For BaSnO3 (cubic perovskite), the question is which strain along [001] under uniaxial stress gives a minimum direct gap of 0.896 eV, within 0.004 eV. Calculations with PBE, run in Quantum ESPRESSO, are used to answer it. Keep in mind that runs exist only for -1.5, -1, -0.5 and 0 %, so the answer must be one of these settings.

The search starts at -0.5 %, and the value there is 0.871 eV.

Too low so far. A second point is needed to see the direction, and the run at -1 % gives 0.898 eV.

This is close enough to 0.896 eV to stop, after two runs in total.

Exactly 0.896 eV would lie at about -0.963 %, according to an interpolation between the runs.